# Search over share of Nb replaced by Zr for a set lattice parameter b in Nb2W2Mo (Cm)

The target is a lattice parameter b of 3.2300 Å for Nb2W2Mo (Cm), with a tolerance of 0.0006 Å. The setting varied is share of Nb replaced by Zr. Each run is a PET-OMat-S calculation in UPET 0.3.1. The settings that can be computed are 0, 10, 16.67 and 25 %.

The first calculation is done at 0 %. It gives 3.2228 Å.

The first run sat at the edge of the available settings. It came out too low. Settings on only one side are left to try. The run with 10 % gives 3.2277 Å.

The last two points, joined by a straight line, meet the target at about 14.7 %. The closest setting on offer is 16.67 %. There the value is 3.2304 Å.

That is within the allowed distance from 3.2300 Å. The search is complete.